**Selection among crystals with the half-Heusler structure that contain antimony by band gap**

This entry searches 11 crystals with the half-Heusler structure that contain antimony for a band gap of 0.625 eV. A deviation of 0.050 eV is accepted. Each candidate is calculated in turn with r2SCAN in GPAW. Each candidate has a mean nearest-neighbour distance from earlier calculations. These values are collected in the table.

| candidate | mean nearest-neighbour distance (Å) |
|---|---|
| TiCoSb | 2.5338 |
| VFeSb | 2.4950 |
| ZrCoSb | 2.6255 |
| MgCuSb | 2.6795 |
| MnPtSb | 2.6915 |
| NbFeSb | 2.5665 |
| LuNiSb | 2.6946 |
| ScNiSb | 2.6312 |
| SrCuSb | 2.9330 |
| YPdSb | 2.8475 |
| YNiSb | 2.7392 |

Earlier results for crystals with the half-Heusler structure that contain antimony show a trend. Those with a larger mean nearest-neighbour distance mostly have a smaller band gap. This guides the choice of candidate.

The search starts with MgCuSb. The result is 0.000 eV. The value is too low. The search moves to a smaller mean nearest-neighbour distance. For VFeSb, with 2.4950 Å, the result is 0.620 eV. The result for VFeSb is 0.620 eV. This satisfies the target. In total, two runs were needed.